A target density among crystals of space group P3m1 that contain silicon

Using PET-OMat-S in UPET, we calculate the density of 11 crystals of space group P3m1 that contain silicon one at a time until one lies within 0.2 g/cm³ of 12.1 g/cm³.

Each candidate's mean atomic mass is already available. The table lists it.

| candidate | mean atomic mass (u) |
|---|---|
| Si4Ge5Pb2C | 75.2 |
| Sr4AlGa3Si4H4 | 43.9 |
| NbSi2SnC2 | 48.6 |
| Ru3SiGe4 | 77.7 |
| SiGe2Sn3 | 88.2 |
| Si4Ge9Sn3 | 70.1 |
| SiGe7Pb4 | 113.8 |
| HfWSi | 130.1 |
| Si3GeC2 | 30.2 |
| Ti2CrSiC4 | 28.0 |
| Ni2PdPtSi2 | 79.2 |

Earlier results for crystals of space group P3m1 that contain silicon show that those with a higher mean atomic mass mostly have a higher density. This guides the choice of the next candidate.

The search begins with Si3GeC2, which gives 3.8 g/cm³. We need a higher value and therefore a higher mean atomic mass. The next candidate, HfWSi (130.1 u), yields 12.0 g/cm³. This crystal is the one that was looked for, and the search ends.